The aim is to find the strain along [1-100] under uniaxial stress at which the density of GaN (wurtzite) reaches 6.067 g/cm³, within 0.006 g/cm³. Calculations with Tersoff in LAMMPS are used. Only the settings -2.4, -1.2, 0, +1.2 and +2.4 % are accessible to the calculations.

The first run, at 0 %, gives 6.109 g/cm³. The value so far is too high. Since stretching a crystal usually lowers its density, the next setting is +2.4 %, which gives 6.048 g/cm³. The last two runs, joined by a straight line, point to about +1.7 %. The nearest setting, +1.2 %, gives 6.079 g/cm³. Settings +1.2 % and +2.4 % are neighbours, and their results lie on either side of the target, 6.067 g/cm³. Neither is within tolerance, so no setting qualifies. The closest result is 6.079 g/cm³, for +1.2 %, and a straight line between the two reaches the target at about +1.7 %.

The runs described above are collected below in the order performed.

| strain (%) | density (g/cm³) |
|---|---|
| 0 | 6.109 |
| 2.4 | 6.048 |
| 1.2 | 6.079 |